Which of 12 crystals that contain titanium has a Young's modulus of 373.93 GPa, within 10.00 GPa? Candidates are calculated one at a time with PET-OMat-S in UPET 0.3.1. Earlier calculations provide the formation energy for every candidate. The following table collects these values.

| candidate | formation energy (eV/atom) |
|---|---|
| ZrTi2VSi4 (Cmmm) | -0.4702 |
| ZrTiTa2Co8 (P3m1) | -0.2634 |
| HfTiNbN3 (P-3m1) | -1.5110 |
| Hf2TiVN4 (Cmmm) | -1.5769 |
| TiVCo4Sn2 (P4/mmm) | -0.2387 |
| Ti5C2N3 (C2/m) | -1.4538 |
| TiVSiGe (Cm) | -0.3443 |
| Ti2TaNiPd2Ge3 (Amm2) | -0.5565 |
| TiTaSiGe (Pmmn) | -0.3363 |
| Ti3CrAlN5 (Cm) | -1.3749 |
| Ti4AlPbC2 (P-6m2) | -0.6541 |
| HfTiCuSb3 (Pmm2) | -0.3047 |

The choice of candidates is guided by earlier results for crystals that contain titanium. In these, the Young's modulus is mostly lower when the formation energy is higher.

1. Starting with Ti4AlPbC2, the result is 220.52 GPa.
2. This result is too low, so the next candidate should have a lower formation energy. It is Ti3CrAlN5, with a formation energy of -1.3749 eV/atom, and gives 368.96 GPa.

The result agrees with the target of 373.93 GPa within the tolerance. This crystal is the one looked for.